We are looking for a crystal with a longitudinal speed of sound of 7.289 km/s, within 0.200 km/s, among 12 crystals of three elements. The longitudinal speed of sound of each candidate is calculated with PBEsol in VASP, one by one.

From previous calculations, the candidates have these values of mean nearest-neighbour distance:

```
candidate         mean nearest-neighbour distance (Å)
Cd3HgTe4 (P-43m)                                2.813
CdAl2O4 (spinel)                                1.968
Na3LiI4 (Pm-3m)                                 3.151
CdPbO3 (R-3)                                    2.175
TiInN2 (P4/mmm)                                 2.203
Cd2Sb2O7 (Fd-3m)                                2.051
Rb4BrCl3 (Pm-3m)                                3.314
CdAl2O4 (Imma)                                  1.889
Y3InO (Pm-3m)                                   2.555
CuInS2 (I-42d)                                  2.334
Ga4InP5 (R3m)                                   2.366
LiInSe2 (P3m1)                                  2.516
```

The choice is guided by a pattern seen earlier in crystals of three elements. Those whose mean nearest-neighbour distance is larger mostly have a lower longitudinal speed of sound.

The first candidate is Y3InO, with a longitudinal speed of sound of 5.053 km/s.

The result is below the target, so we turn to a crystal with a smaller mean nearest-neighbour distance, namely CdAl2O4 (spinel) (1.968 Å), which gives 7.356 km/s.

So this is the crystal we set out to find, and it took two runs to get there.